The aim is to find, among 10 crystals of space group R-3 that contain oxygen, one with a minimum direct gap of 4.31 eV to within 0.10 eV. Candidates are calculated one after another using PBE in VASP. The following table lists the formation energy of each candidate, known from earlier calculations.

```
candidate  formation energy (eV/atom)
TiTeH2O6                        -1.33
KSbN2O8                         -0.48
MgHgC2O6                        -1.52
LaMg2TaO6                       -2.92
Sc3GaO6                         -3.08
Y2AlGaO6                        -2.98
TaSn2BiO6                       -1.71
HfTeH2O6                        -1.49
La2TiRuO6                       -2.78
ZrTeH2O6                        -1.46
```

Earlier results for crystals of space group R-3 that contain oxygen show that those with a higher formation energy mostly have a smaller minimum direct gap, and this guides the choice.

The search starts with ZrTeH2O6, whose minimum direct gap is found to be 2.83 eV. Because the last result is too low, La2TiRuO6 is chosen next for its lower formation energy, -2.78 eV/atom. It yields 0.98 eV. Contrary to the rule of thumb, La2TiRuO6 gives a value further from the target, which shows that the formation energy is not the only factor. Further candidates are calculated. Because the last result is too low, Sc3GaO6 is chosen next for its lower formation energy, -3.08 eV/atom. It yields 4.36 eV. Since its value falls within the tolerance, this crystal is the one sought.